Films with (11-20) faces screened for a given electron affinity

Which of 13 films with (11-20) faces has an electron affinity of 2.08 eV, within 0.09 eV? Candidates were calculated one at a time with PBE+D3(BJ) in Quantum ESPRESSO 7.5. The crystal structures had been relaxed with PBEsol beforehand.

Earlier calculations had already given the band gap of every candidate. These values are listed below.

| candidate | crystal structure | film | band gap (eV) |
|---|---|---|---|
| Ga2PN(11-20) | P3m1 | 7.0 Å | 1.1 |
| Al2AsP(11-20) | R3m | 9.9 Å | 0.8 |
| In2AsP(11-20) | R3m | 8.5 Å | 1.1 |
| CdHg4Te4Se(11-20) | R3m | 9.1 Å | 0.7 |
| BaSrZnAs2(11-20) | P3m1 | 8.7 Å | 0.9 |
| GaInSbN(11-20) | P3m1 | 7.7 Å | 0.2 |
| Ca2SbBr(11-20) | P-6m2 | 10.6 Å | 1.2 |
| BaCa2S3(11-20) | P-3m1 | 8.3 Å | 2.2 |
| LiGaS2(11-20) | – | 8 Å, S at the surface | 2.2 |
| LaH2F(11-20) | P6/mmm | 4.1 Å | 3.2 |
| LaAlO3(11-20) | R-3c | 10.7 Å | 3.8 |
| Li2Ga2TeS3(11-20) | – | 8 Å, Te at the surface | 1.7 |
| ZnCdHgTe3(11-20) | P3m1 | 9.0 Å | 1.2 |

The choice was guided by earlier results for films with (11-20) faces, in which a larger band gap mostly went with a smaller electron affinity. For Li2Ga2TeS3(11-20), the first candidate, the electron affinity came out as 4.04 eV. The value was above the target. A larger band gap was needed, and LaH2F(11-20), at 3.2 eV, gave 1.65 eV. Since the value fell short of the target, BaCa2S3(11-20), with its smaller band gap of 2.2 eV, was taken next, giving 2.03 eV. The crystal sought had been found, after three runs.